The question is at which biaxial strain in the (010) plane the volume per atom of TiTaAl3Co (Amm2) reaches 14.755 Å³, within 0.020 Å³. I answered it with r2SCAN calculations in VASP 6.6.1. We can run the calculations at 0, +0.75, +1.5 and +2.25 % and at no other setting.

The first run, at 0 %, gives 14.706 Å³.

So far the value is too low. The next setting follows from the fact that stretching a crystal usually gives it more volume, which points to +1.5 %. Its result is 14.929 Å³.

The target lies between the results at 0 % and +1.5 %, so the next run is at +0.75 %, between the two. It gives 14.818 Å³.

No available setting hits 14.755 Å³ within the tolerance. The target falls between 0 % and +0.75 %, and of these 0 % comes closest with 14.706 Å³. Linear interpolation between them puts the target at roughly +0.33 %.